For ZnSnO3 (R32), the volume per atom depends on the biaxial strain in the (0001) plane. Runs with MACE-MPA-0 in MACE find the biaxial strain in the (0001) plane that gives 11.59 Å³, within 0.03 Å³. Calculations can be done at -2, -1, 0, +1 and +2 % and at no other setting.

The search starts at +1 %. The result is 11.98 Å³.

Result so far: too high. From physics, stretching a crystal usually gives it more volume. The search therefore continues with -1 %, which gives 11.71 Å³.

From the last two runs, a straight line puts the target at about -1.9 %. At -2 %, the closest setting, the run gives 11.58 Å³.

This lies within the tolerance. The search is complete after three runs.

The runs are collected in the table below. The order is that of execution.

| strain (%) | volume per atom (Å³) |
|---|---|
| 1 | 11.98 |
| -1 | 11.71 |
| -2 | 11.58 |